**On the strain along [001] under uniaxial stress at which Ga5InN6 (Cm) attains a set minimum direct gap**

Target: a minimum direct gap of 1.131 eV for Ga5InN6 (Cm), within 0.010 eV, reached by adjusting the strain along [001] under uniaxial stress. Each run is a PBEsol calculation in VASP 6.6.1. Runs can be performed at the following settings only: 0, +1, +2 and +3 %.

The first run is made at 0 %. Result: 1.201 eV. An extreme setting was used first and produced a result above the target. Only one side of the range is left to search. +1 % gave 1.130 eV.

With this, the target of 1.131 eV is matched within the tolerance. The search ends here. Interpolation between runs puts exactly 1.131 eV at about +0.99 %.